This search covers 12 crystals of space group I-4. The target is a band gap of 8.18 eV, with a tolerance of 0.20 eV, and I calculate the candidates singly with rSCAN in VASP 6.6.1.

For each candidate, the mean nearest-neighbour distance from earlier calculations is listed below.

```
candidate   mean nearest-neighbour distance (Å)
SnSiO4                                    1.673
SiPbO4                                    1.704
BAsO4                                     1.505
Si4Ge5Sn                                  2.427
Ge5SnPb4                                  2.711
AlGaCu2Se4                                2.410
SiGeO4                                    1.641
TiSiO4                                    1.647
BaW2PbO8                                  1.936
BSbO4                                     1.538
BPO4                                      1.471
CaMgPb2P4                                 2.616
```

To choose the next candidate, I relied on earlier results for crystals of space group I-4: in these, a larger mean nearest-neighbour distance mostly comes with a smaller band gap.

The first candidate is SnSiO4, with a band gap of 3.97 eV.

Since the result is too low, I moved to BPO4, whose mean nearest-neighbour distance is smaller at 1.471 Å. The result is 8.27 eV.

This crystal meets the target of 8.18 eV, and I stopped the search here.